This section seeks the strain along [111] under uniaxial stress at which Ge (diamond) attains a volume per atom of 23.99 Å³, to within 0.03 Å³, using PBE as implemented in the unnamed code. Calculations are available only at 0, +1, +2 and +3 %, so the answer can be given only in terms of these settings.

The first setting tried is 0 %, which gives 23.90 Å³. It is established that stretching a crystal usually gives it more volume. As the value found up to this point is too low, the search continued at +1 %, where the calculation gave 24.06 Å³. At this point the search stops without success. The results for 0 % and +1 % enclose the target of 23.99 Å³, yet these neighbouring settings both miss the tolerance. Of the two, +1 % comes closest with 24.06 Å³, and a linear estimate between them puts the target at approximately +0.6 %.